Using PET-MAD-S 1.6 in UPET 0.3.1, we search for the biaxial strain in the (100) plane that gives ScVSiGe (Pmc2_1) a volume per atom of 15.41 Å³, within 0.02 Å³. Only the settings -2.4, -1.6, -0.8 and 0 % were available for the calculations.

Our first run is at 0 %, and it comes out at 15.87 Å³.

The value so far is too high. Since stretching a crystal usually gives it more volume, the next setting should lie on the side that corrects this, so we try −1.6 %, which gives 15.55 Å³.

From the last two runs, a linear estimate gives about −2.30 %. We take the nearest available setting, −2.4 %, and obtain 15.40 Å³.

That is close enough to the target of 15.41 Å³, and the search stops after three runs.